### Screening of crystals of space group P3m1 that contain sulfur for a given band gap

Task: find which of 11 crystals of space group P3m1 that contain sulfur has a band gap of 0.416 eV, within 0.060 eV. The band gap is calculated for one candidate at a time with PBEsol in Quantum ESPRESSO. The crystal structures were relaxed with PBE beforehand.

Values of mean atomic mass, available for all candidates, are given in the following table.

| candidate | mean atomic mass (u) |
|---|---|
| MgZnCdS3 | 50 |
| MgHg3Se2S2 | 106 |
| Cd6Se5S | 92 |
| ZnCd3Sn2Se5S | 89 |
| Hg6Se5S | 136 |
| MgZn2SeS2 | 50 |
| Zn5CdSe3S3 | 64 |
| Zn6Se5S | 68 |
| Cd3Hg3Se5S | 114 |
| Zn5PbSe3S3 | 72 |
| Be3Cd3Se5S | 66 |

Earlier results for crystals of space group P3m1 that contain sulfur show that those with a higher mean atomic mass mostly have a smaller band gap. This guides the choice of candidates.

First candidate: MgZn2SeS2. Calculated band gap: 1.572 eV. Above target. The next candidate, MgHg3Se2S2, has a higher mean atomic mass of 106 u and returns 0.000 eV. By a linear estimate the target corresponds to a mean atomic mass of about 91 u. The nearest remaining candidate, Cd6Se5S (92 u), gives 0.431 eV. The value agrees with 0.416 eV within tolerance, which identifies this crystal as the one being searched for.